Question: which of 10 crystals of three elements has an effective hole mass of 1.09 mₑ, within 0.05 mₑ? The effective hole mass is calculated for one candidate at a time, with vdW-DF-C09 in SIESTA.

Each candidate already has a calculated minimum direct gap. These are:

| candidate | structure | minimum direct gap (eV) |
|---|---|---|
| GaIn4P5 | I-4 | 0.72 |
| LiScO2 | P6_3/mmc | 3.72 |
| LaScO3 | P-6m2 | 1.70 |
| Mo2Te3Se | Pmn2_1 | 0.81 |
| BiSeS | C2/m | 0.88 |
| ZrHfSe4 | P-4m2 | 0.40 |
| ScAgBr4 | P2/m | 1.29 |
| La2MoO6 | P-31m | 1.61 |
| Zn2AsI | R3m | 0.50 |
| Al3As2P | P3m1 | 2.19 |

Earlier results for crystals of three elements show that those with a larger minimum direct gap mostly have a larger effective hole mass. This guides the choice.

1. Run 1 is ScAgBr4. Result: 0.94 mₑ.
2. The result lies below the target. The next candidate therefore has a larger minimum direct gap: LaScO3, at 1.70 eV, which gives 1.47 mₑ.
3. Drawing a straight line through the two latest points gives a minimum direct gap of roughly 1.41 eV. La2MoO6, with 1.61 eV, is nearest and yields 1.08 mₑ.

It meets the target of 1.09 mₑ. This is the crystal sought.